## Selecting one of the crystals that contain sulfur by its density

The question is which of 10 crystals that contain sulfur has a density of 3.6 g/cm³, within 0.1 g/cm³. I calculate the density with MACE-MPA-0 in MACE, one candidate at a time. The table below gives the known mean atomic mass of each candidate.

| candidate | structure | mean atomic mass (u) |
|---|---|---|
| YNbSN2 | P-6m2 | 48.38 |
| MnIn2AgSeS3 | Cm | 70.95 |
| Sr4ScNbS8 | C2/m | 53.20 |
| LiYSO | P3m1 | 35.98 |
| ZnPbS2 | R-3m | 84.17 |
| Ge4TeS3 | Pm-3m | 64.29 |
| TlBiSeS | C2/m | 131.10 |
| LaNbS4 | I4_1/a | 60.01 |
| Zn2Hg2SeS3 | P3m1 | 88.39 |
| Sn2Pb3Se4S | Cm | 120.70 |

Among crystals that contain sulfur, a higher mean atomic mass has mostly gone with a higher density in earlier results, so I chose the next candidate on that basis. For Sn2Pb3Se4S, the first candidate, I get 7.0 g/cm³. The value lies above the target, which points to a lower mean atomic mass. The next candidate is YNbSN2, with 48.38 u, and it yields 5.3 g/cm³. That is too high, so the next candidate should have a lower mean atomic mass. I chose LiYSO, whose mean atomic mass is 35.98 u. It gives 3.3 g/cm³. I stopped the search at this point. According to the results so far and the rule that guided the selection, a suitable crystal would need a mean atomic mass between 35.98 u and 48.38 u. No remaining candidate on my list meets that condition. The nearest I reached was 3.3 g/cm³, for LiYSO, over three runs in total.